**Finding the strain along [11-20] under uniaxial stress at which Ba2SrTi3O9 (P-3m1) reaches a target band gap**

This section seeks the strain along [11-20] under uniaxial stress that brings the band gap of Ba2SrTi3O9 (P-3m1) to 1.69 eV, within 0.01 eV. The calculations are done with vdW-DF2 in SIESTA 5.4.2. The crystal structures had been relaxed beforehand with PBE. Within this work, runs are possible at -3, -2, -1 and 0 % and at no other settings.

First, 0 % is tried, giving 1.74 eV. A value that is too high at an end of the range leaves just one direction to go. So the search moves to −2 %. This run gives 1.69 eV. Since this result is close enough to the target of 1.69 eV, the search ends.